**The biaxial strain in the (0001) plane at which Ti3Pd3Si2Ge (P-62m) attains a prescribed volume per atom**

At which biaxial strain in the (0001) plane does Ti3Pd3Si2Ge (P-62m) reach a volume per atom of 14.810 Å³, within 0.030 Å³? This is answered with PBEsol calculations in SIESTA 5.4.2. Only the settings -3.6, -2.4, -1.2 and 0 % are available for calculation.

The search starts at -1.2 %, which gives 14.747 Å³.

The last result was too low. The relevant physical fact is that stretching a crystal usually gives it more volume. Accordingly, 0 % was chosen next. This run gave 14.888 Å³.

Between -1.2 % and 0 % there is no further setting to try. The results for these two settings enclose the target of 14.810 Å³. Neither is close enough to it. The best available choice is -1.2 %, which gives 14.747 Å³. A linear estimate puts the target at about -0.7 %.